Among 8 crystals with the cubic perovskite structure that contain oxygen, a crystal with a band gap of 2.11 eV, within 0.10 eV, was sought. Candidates were calculated one after another using PBEsol+U in VASP. These calculations started from structures that had already been relaxed with PBEsol. The table below gives the known mean atomic mass of each candidate.

```
candidate  mean atomic mass (u)
KTaO3                     53.61
TiBiO3                    60.97
ScBiO3                    60.39
RuBiO3                    71.61
SrCoO3                    38.91
SrTiO3                    36.70
BiFeO3                    62.56
SrZrO3                    45.37
```

The choice was guided by earlier results for crystals with the cubic perovskite structure that contain oxygen: in most of them, a higher mean atomic mass came with a smaller band gap. For the first candidate, RuBiO3, the calculated band gap was 0.00 eV. The value was too low. The search moved to a lower mean atomic mass with KTaO3 (53.61 u), which gave 2.09 eV. This crystal was accepted as the one sought, which ended the search.